### Biaxial strain in the (0001) plane as a handle on the mean nearest-neighbour distance of Al2PN (P3m1)

Task: find the biaxial strain in the (0001) plane at which the mean nearest-neighbour distance of Al2PN (P3m1) reaches 2.010 Å, within 0.001 Å. Each trial is an r2SCAN calculation in VASP. The settings that can be run are -2, -1, 0, +1 and +2 %, and nothing in between.

At 0 %, the first run gives 2.022 Å.

So far the result is too high, and it is known that stretching a crystal usually moves its atoms apart. The search therefore continues with −1 % and obtains 2.016 Å.

Next, a linear estimate from the last two runs gives about −2.0 %, so the run is made at −2 %. It gives 2.010 Å.

That is close enough to 2.010 Å: −2 % gives 2.010 Å, and three runs were needed.

Below, each run appears in the order it was made.

| strain (%) | mean nearest-neighbour distance (Å) |
|---|---|
| 0 | 2.022 |
| −1 | 2.016 |
| −2 | 2.010 |